The question here is which biaxial strain in the (001) plane gives Fe3Ni2 (P4/mmm) a density of 8.42 g/cm³, within 0.02 g/cm³, and we settled it with PBE calculations in VASP. The available runs are restricted to -2.4, -1.2, 0, +1.2 and +2.4 %, and intermediate settings were not computed.

The search began at 0 %, where the value is 8.30 g/cm³. It is known that stretching a crystal usually lowers its density. As the value so far is too low, the search turned to -1.2 %, where the result was 8.41 g/cm³. With this the target of 8.42 g/cm³ is met within the tolerance, and the search is complete.